## Biaxial strain in the (001) plane and the density of Hf4Co7Ge6 (Im-3m)

This section determines the biaxial strain in the (001) plane at which the density of Hf4Co7Ge6 (Im-3m) reaches 11.58 g/cm³, within 0.04 g/cm³, using PET-MAD-S 1.6 calculations in UPET 0.3.1. Runs can be carried out at -4.5, -3, -1.5 and 0 %, and at no other setting.

The search begins at 0 %, where the result is 11.02 g/cm³. Physical reasoning fixes the next step. The present value is too low, and stretching a crystal usually lowers its density, so the search continues with -1.5 %, giving 11.23 g/cm³. By a linear estimate through the last two points, the target lies at about -4.0 %. The next run therefore uses -4.5 % and gives 11.67 g/cm³. The runs at -4.5 % and -1.5 % enclose the target. An intermediate setting, -3 %, gives 11.45 g/cm³. The search concludes without success. The target of 11.58 g/cm³ lies between the values for the adjacent settings -4.5 % and -3 %, and both miss it by more than the tolerance. The closer value, 11.67 g/cm³, belongs to -4.5 %. A linear estimate puts the required setting at about -3.9 %.

The runs described above are listed below in the order in which they were performed.

\begin{tabular}{lr}
\hline
strain (\%) & density (g/cm³) \\
\hline
0 & 11.02 \\
-1.5 & 11.23 \\
-4.5 & 11.67 \\
-3 & 11.45 \\
\hline
\end{tabular}